Setting the mean nearest-neighbour distance of HfTiO4 (P2_1) by adjusting the biaxial strain in the (001) plane

Using PET-OMat-S+D3(BJ) as run in UPET, calculations are performed for HfTiO4 (P2_1) at several values of the biaxial strain in the (001) plane until its mean nearest-neighbour distance lies within 0.0020 Å of 1.9803 Å. The calculations are possible at the settings -2.25, -1.5, -0.75 and 0 % and at no others.

The first calculation, at −0.75 %, gives 1.9854 Å. Stretching a crystal usually moves its atoms apart, as is known from physics. With the current value too high, this fixes the side on which the next setting lies, and −1.5 % was therefore run. Its result was 1.9773 Å. The target of 1.9803 Å lies between the results for −1.5 % and −0.75 %, which are neighbouring settings, yet neither result falls within the tolerance. The closest is −1.5 %, with 1.9773 Å. A straight line between the two results reaches the target at about −1.22 %.